The search covered 13 crystals that contain potassium, and the aim was a band gap of 3.03 eV, within 0.10 eV. The band gap was obtained for each candidate in turn with PBE in CP2K 2026.2.

The table below lists the formation energy of the candidates, taken from earlier calculations.

```
candidate          formation energy (eV/atom)
KSrFe4As4 (C2/m)                       -0.309
RbKLa2Te4 (C2/m)                       -1.502
KFe2As2 (I4/mmm)                       -0.231
KSn2AsBr2 (P-6m2)                      -0.780
KCrSeS (R3m)                           -0.946
KLaZr2O6 (I-42m)                       -3.164
KAgPbN2 (P-4m2)                         0.828
K2Si2Pb2O7 (P-3)                       -2.142
KTiSO (Pmm2)                           -1.669
KCrS2 (C2/c)                           -0.954
K2NbSbO6 (Fm-3m)                       -1.885
CsK5S6 (Amm2)                          -0.967
K3ScV2O8 (P-3m1)                       -2.572
```

Among crystals that contain potassium, a higher formation energy had mostly gone with a smaller band gap in earlier results. The choice of candidates followed this trend.

The search began with K2NbSbO6, which gave 1.38 eV. As the value was below the target, K3ScV2O8 was calculated next, having a lower formation energy, -2.572 eV/atom. It gave 3.01 eV. The crystal examined last was accordingly the one being looked for.